Matching a target band gap among crystals that contain aluminium

The band gap of 9 crystals that contain aluminium is not yet known. One with 0.8 eV, within 0.1 eV, is wanted. They are calculated one at a time with PBEsol in SIESTA. The crystal structures used here were relaxed beforehand with LDA.

Known beforehand is the mean atomic mass of every candidate:

| candidate | mean atomic mass (u) |
|---|---|
| Al3BSb4 (R3m) | 72.3 |
| La2AlRuO6 (P4/mmm) | 50.2 |
| Al5BPN5 (P3m1) | 20.6 |
| TiTa5Al2C4 (P3m1) | 87.9 |
| NbAl6Co (C2/m) | 39.2 |
| Al3BAs4 (R3m) | 48.9 |
| Al6CuRu (P-6m2) | 40.8 |
| Al3BP4 (R3m) | 27.0 |
| AlGa4InN6 (Cm) | 42.1 |

Among crystals that contain aluminium, those with a higher mean atomic mass mostly have a smaller band gap. Earlier results show this. The search uses it.

The first calculation, for Al6CuRu, gives 0.0 eV.

The result is below the target, so a crystal with a lower mean atomic mass comes next. This is Al5BPN5, with 20.6 u. Its result is 1.4 eV.

A straight line through the last two results reaches the target at a mean atomic mass near 29.3 u. The closest candidate still left is Al3BP4 (27.0 u), which gives 1.0 eV.

That is too high. The next candidate has a higher mean atomic mass. It is NbAl6Co, at 39.2 u, and it gives 0.0 eV.

The expected range for the mean atomic mass is 27.0 u to 39.2 u. It follows from the results so far and the rule that guided the search. No untried candidate lies inside it. The closest result was Al3BP4's, at 1.0 eV. The search ends here.